Using PBE+D3 in Quantum ESPRESSO, we calculate the effective hole mass of 10 crystals of three elements one by one until one reaches 0.48 mₑ within 0.05 mₑ. Relaxation of the structures was done earlier, with PBE+D3(BJ).

Earlier calculations have already provided the band gap of every candidate:

| candidate | structure | band gap (eV) |
|---|---|---|
| Al4Se3S | P3m1 | 1.227 |
| In2SeS | P-3m1 | 0.575 |
| MgZnCl4 | P2/m | 4.357 |
| GaInSe2 | R3m | 0.328 |
| Sb4Se3S3 | Pmn2_1 | 0.916 |
| Mg2IBr3 | P3m1 | 3.026 |
| ZnSiN2 | R3m | 0.737 |
| B2PN | Cmm2 | 0.604 |
| GaInSe2 | P6_3mc | 0.394 |
| GaInS2 | P6_3mc | 0.991 |

The choice is guided by earlier results for crystals of three elements: there, a larger band gap mostly means a larger effective hole mass.

Sb4Se3S3 comes first and gives 1.36 mₑ. Above target. The next candidate, GaInSe2 (R3m), has a smaller band gap of 0.328 eV and gives 0.12 mₑ. The last two results, joined by a straight line, point to a band gap near 0.499 eV. Among those left, In2SeS at 0.575 eV is closest, and it gives 0.19 mₑ. The value falls short, so we choose a larger band gap. ZnSiN2, with 0.737 eV, gives 0.59 mₑ. This is too high, so next is a crystal with a smaller band gap: B2PN, with 0.604 eV. It gives 0.47 mₑ. That matches the target of 0.48 mₑ, so this crystal is the one sought. The search ends after five runs.